We look for the pressure that brings the effective hole mass of CO2 (Cmce) to 2.824 mₑ (tolerance 0.020 mₑ), using SOGGA11 in VASP 6.6.1. All structures were relaxed with r2SCAN+rVV10 before these calculations. Runs are possible only at 0, 0.5, 1 and 2 GPa.

The first run, at 0 GPa, gives 3.216 mₑ. The opening run takes an extreme setting. Its value comes out too high, so only the settings on one side stay in play. Next is 1 GPa, which gives 2.966 mₑ. A straight line through the last two results puts the target at roughly 1.57 GPa. At 2 GPa, the nearest setting available, the value is 2.822 mₑ. This lies within the tolerance, so the search ends after three runs.